# Finding the biaxial strain in the (001) plane that gives TaC (rock salt) the wanted Fermi velocity

Goal: find the biaxial strain in the (001) plane at which TaC (rock salt) has a Fermi velocity of 9.572 ×10⁵ m/s, give or take 0.010 ×10⁵ m/s. Method: revPBE in Elk. The crystal structures were relaxed with PBEsol beforehand. The settings we could run are -0.5, 0, +0.5 and +1 %. Nothing in between was computed.

The first calculation, at 0 %, gives 9.640 ×10⁵ m/s. The value is above the target, but one run says nothing about the slope. A second run at −0.5 % gives 9.692 ×10⁵ m/s. A straight line through the last two runs reaches the target at about +0.65 %. The nearest available setting is +0.5 %, which gives 9.567 ×10⁵ m/s. That is within the tolerance, so the search stops here.